**Worked example: a target band gap among crystals that contain silicon**

Problem: 9 crystals that contain silicon are candidates for a band gap of 3.671 eV, within 0.200 eV. We calculate them one by one with HSE06@PBE in GPAW. The structures had been relaxed beforehand with a different method, r2SCAN.

For each candidate, the mean atomic mass is given:

```
candidate  structure  mean atomic mass (u)
Zr3Si5C8         P-4                  31.9
Mg2SiO4         Pnma                  20.1
Ca2SiO4        P-3m1                  24.6
HfSiGe2O8         Pm                  40.0
SiGeO4        P6_3mc                  27.5
SiO2            Pbcn                  20.0
Si3Ge5         P-43m                  55.9
Si2SnN4       P2_1/m                  33.0
Si3Ge5            Cm                  55.9
```

Guide: in earlier results for crystals that contain silicon, the band gap is mostly smaller where the mean atomic mass is higher.

1. Calculating Mg2SiO4 first yields a band gap of 6.736 eV.
2. This is too high, so a crystal with a higher mean atomic mass comes next: Si2SnN4, with a mean atomic mass of 33.0 u. It gives 3.632 eV.

This crystal meets the tolerance and ends the search.